We searched for the biaxial strain in the (001) plane at which the density of NbGe2 (I4/mmm) equals 8.188 g/cm³ to within 0.020 g/cm³. All runs used PBEsol as implemented in GPAW. Runs can be performed at -1.5, -0.75, 0, +0.75 and +1.5 %, and at no other setting.

A first calculation at 0 % yielded 8.272 g/cm³. So far the result is too high. It is known that stretching a crystal usually lowers its density. The search therefore moves to +1.5 %. There the value is 8.081 g/cm³. Drawing a straight line through the last two results gives about +0.66 % for the target. The closest setting available, +0.75 %, gave 8.176 g/cm³. This meets the tolerance. In total, the search required three runs.